The aim is to find the share of Ga replaced by In at which the volume per atom of AlGa4AsP4 (Cm) reaches 24.31 Å³, within 0.20 Å³. This is determined from LDA calculations in CP2K. Only the following settings can be computed: 0, 25, 50, 75 and 100 %.

The initial run is at 75 %. It gives 23.20 Å³. The result lies below the target. With only one run the trend is unknown, so 100 % is tried next and gives 24.29 Å³. This is within the tolerance, and the search ends here.